Using VASP 6.6.1 with HSEsol, the band gap is calculated for candidates from 14 crystals that contain silicon, one at a time, until one reaches 5.34 eV within 0.20 eV. The geometries used here are not relaxed with the same method as the properties. They come from an earlier relaxation with r2SCAN.

The table below lists the known mean atomic mass of each candidate.

| candidate | mean atomic mass (u) |
|---|---|
| NaSr2SiI (P4mm) | 70.6 |
| Mg4SiGeO8 (P3m1) | 23.3 |
| Hf2SiN4 (spinel) | 63.0 |
| Si7Sn9 (P3m1) | 79.1 |
| MnCu2SiS4 (Pmn2_1) | 42.3 |
| Cd2Si (antifluorite) | 84.3 |
| SiGe (P-3m1) | 50.4 |
| SiGe5P8 (Pm) | 45.6 |
| Si6Ge5C (Cm) | 45.3 |
| PdRuSi2 (P2_1) | 65.9 |
| TaWSi4 (P4/mmm) | 79.5 |
| ZnSiO3 (R-3) | 28.3 |
| Mg3Cd5Si4 (P-43m) | 62.3 |
| SiAs2O7 (P6_3/m) | 29.0 |

Among crystals that contain silicon, a higher mean atomic mass has mostly gone with a smaller band gap in earlier results. This trend is used to choose which candidate to try.

A first calculation, for SiGe, returns 0.68 eV. This is too low, so a crystal with a lower mean atomic mass comes next: Mg4SiGeO8, whose mean atomic mass is 23.3 u. It gives 5.82 eV. A straight line through the two most recent results gives an estimated mean atomic mass of 25.8 u for the target. ZnSiO3, whose mean atomic mass of 28.3 u is the nearest available, gives 5.86 eV. The result for ZnSiO3 moved away from the target, against the rule of thumb, so the mean atomic mass is evidently not the only factor. The search continues. With the value above the target, a candidate with a higher mean atomic mass is needed, and SiAs2O7 (29.0 u) gives 5.29 eV. That matches the target of 5.34 eV to within tolerance, so this crystal is the one sought, found after four runs.